Goal: find a crystal among 10 crystals of two elements with a density of 7.35 g/cm³ ± 0.30 g/cm³. Each candidate gets its own WC run in GPAW. Here is the known mean atomic mass for every candidate:

```
candidate    structure  mean atomic mass (u)
CeO2          fluorite                 57.37
AuSn         rock salt                157.84
SnF3             Fm-3m                 43.93
CrFe3            P-6m2                 54.88
GaCo         CsCl type                 64.33
Ag3Pd            P-6m2                107.51
Cu3P         ReO3 type                 55.40
SiGe              P3m1                 50.36
Ru3W          P6_3/mmc                121.76
NaBi2      cubic Laves                146.98
```

Among crystals of two elements, a higher mean atomic mass has mostly gone with a higher density in earlier results, so the search uses that as a guide.

Candidate 1 is Ru3W, with a density of 14.50 g/cm³. Too high. Going to a lower mean atomic mass, I picked SnF3 (43.93 u), which gives 3.60 g/cm³. A linear estimate from the two most recent results suggests a mean atomic mass of approximately 70.71 u. The nearest remaining candidate is GaCo, with 64.33 u, which yields 9.14 g/cm³. A straight line through the last two results puts the target at a mean atomic mass of about 57.74 u. Among the remaining candidates, CeO2 comes nearest, at 57.37 u. It gives 7.22 g/cm³. This result fits, so this crystal is the answer and the search ends.